## Going through crystals of space group Pm that contain selenium to match a volume per atom

Let's search 12 crystals of space group Pm that contain selenium for one whose volume per atom comes to 21.36 Å³, within 0.40 Å³, calculating one candidate at a time with PBEsol in VASP 6.6.1. The table gives the mean atomic mass for all the candidates, known beforehand.

```
candidate,mean atomic mass (u)
Ba2TeSeO6,57.7
Zn3PbTe2Se2,102.1
Mg3ZnSeS3,39.2
Cd2Hg8TeSeS8,114.6
ZnCdCu4Si2Se8,70.0
Sn6Te2Se3S,103.0
Mg3ZnCd4Te5Se3,91.4
MgZn2CdSe4,72.9
Zn3Cd3Te4Se2,100.1
Al2GaInSe6,71.2
TaNb3Se6,93.3
ZrHfTi2Se8,83.1
```

Because earlier results for crystals of space group Pm that contain selenium show a higher mean atomic mass mostly paired with a larger volume per atom, the mean atomic mass guides which candidate to try.

The first candidate is MgZn2CdSe4, and it gives 24.73 Å³.

The value is too high. A crystal with a lower mean atomic mass is taken next, Ba2TeSeO6 (57.7 u), and gives 17.60 Å³.

Drawing a straight line through these two points, the target falls near a mean atomic mass of 65.7 u. Closest among the remaining crystals is ZnCdCu4Si2Se8 (70.0 u), which gives 21.39 Å³.

So the search is over, since this crystal is the one being looked for.